### Finding a wanted maximum zone-centre phonon frequency without LO shift among crystals of space group P-43m

My question here is which of 14 crystals of space group P-43m reaches a maximum zone-centre phonon frequency without LO shift of 209 cm⁻¹, with a tolerance of 20 cm⁻¹. I answered it by calculating candidates one after another with LDA in VASP 6.6.1. The table below gives the volume per atom for each candidate, as obtained in earlier calculations.

| candidate | volume per atom (Å³) |
|---|---|
| GaIn3P4 | 23.436 |
| Zn4Te3Se | 25.688 |
| Cd4Te3Se | 31.611 |
| In4Sb3P | 31.322 |
| Al4PN3 | 12.389 |
| Ge5C3 | 14.260 |
| Hg4Te3Se | 32.223 |
| AlB3P4 | 13.479 |
| AlIn3P4 | 23.507 |
| TiSi3Ge4 | 21.759 |
| ZnCd3S4 | 22.585 |
| Si3Ge5 | 21.461 |
| In4BiSb3 | 34.490 |
| TaSi3Ge4 | 21.990 |

In earlier results for crystals of space group P-43m, the volume per atom and the maximum zone-centre phonon frequency without LO shift have mostly moved in opposite directions, a larger volume per atom going with a lower maximum zone-centre phonon frequency without LO shift. I follow this trend in picking the next candidate. A first calculation, for Al4PN3, gives 588 cm⁻¹. As the value is too high, I went on to Zn4Te3Se, whose volume per atom of 25.688 Å³ is larger. The calculation gives 199 cm⁻¹. This is the crystal I was looking for, so the search ends here, after two runs.